Crystals of space group Pmn2_1 that contain oxygen screened by band gap

Here the question is which of 11 crystals of space group Pmn2_1 that contain oxygen reaches a band gap of 2.6 eV, give or take 0.2 eV. The band gap is computed for one candidate at a time, with LDA in VASP 6.6.1. The crystal structures used here had been relaxed beforehand with PBEsol. For all candidates, the mean atomic mass is known in advance:

\begin{tabular}{lr}
\hline
candidate & mean atomic mass (u) \\
\hline
ScTaO4 & 48.3 \\
TiSiO4 & 23.3 \\
VSnO4 & 38.9 \\
TiVO4 & 27.1 \\
LaTaO4 & 64.0 \\
ZrTiO4 & 33.8 \\
LuTaO4 & 70.0 \\
TiWO5 & 44.5 \\
TaVO5 & 44.6 \\
VWO4 & 49.8 \\
YTaO4 & 55.6 \\
\hline
\end{tabular}

For crystals of space group Pmn2_1 that contain oxygen, earlier results suggest that the band gap is mostly larger where the mean atomic mass is higher. We use this as a guide.

Starting with TiVO4, we obtain 0.0 eV. The result lies below the target, so we pick ScTaO4, whose mean atomic mass of 48.3 u is higher. Its result is 4.0 eV. We next take VSnO4, whose mean atomic mass of 38.9 u is closest to the linear estimate of 40.9 u from the last two results. It gives 0.0 eV. From a straight line through the two most recent results, the target corresponds to a mean atomic mass of about 45.0 u. The closest remaining crystal is TaVO5 (44.6 u), with a result of 1.6 eV. After four runs, we stop the search without having found the crystal we were looking for. The rule we followed, together with the values obtained so far, places the wanted mean atomic mass between 44.6 u and 48.3 u. No candidate left on the list lies in that interval. The nearest value we obtained was 1.6 eV, for TaVO5.